## A survey of crystals that contain hafnium for a chosen reflectance at 589 nm

Which of 10 crystals that contain hafnium has a reflectance at 589 nm of 16.51 %, within 2.00 %? The reflectance at 589 nm is determined for one candidate at a time with VASP using PBEsol. Earlier calculations provide the band gap for every candidate, as summarised below.

```
candidate	structure	band gap (eV)
BaHfAs2O8	P-3m1	3.705
ZrHf2N2	R3m	0.000
BaHfN2O8	P-3m1	3.111
Hf5Si3	P6_3/mcm	0.000
HfGeO3	cubic perovskite	1.461
Ba2HfNbO6	P4/mmm	0.000
BaHfP2O8	P-3m1	4.461
BaHfSb2O8	P-3m1	2.366
HfPbO3	cubic perovskite	2.393
Zr2HfTiN2	Amm2	0.000
```

Earlier results for crystals that contain hafnium show that those with a larger band gap mostly have a lower reflectance at 589 nm, and this trend guided the choice of candidates.

Beginning with BaHfP2O8, one obtains a reflectance at 589 nm of 8.40 %.

Because the last value is too low, BaHfAs2O8 is chosen next for its smaller band gap of 3.705 eV, yielding 9.89 %.

As the result falls short of the target, the search turns to a crystal with a smaller band gap, namely BaHfN2O8 (3.111 eV), and obtains 10.41 %.

The value lies below the target, which points to a candidate whose band gap is smaller. For HfPbO3, with 2.393 eV, the result is 23.17 %.

After four runs, the search ends without a match. Both the accumulated results and the selection rule point to a band gap between 2.393 eV and 3.111 eV for the sought crystal, but no remaining candidate lies in this range, and the nearest result, 10.41 %, belongs to BaHfN2O8.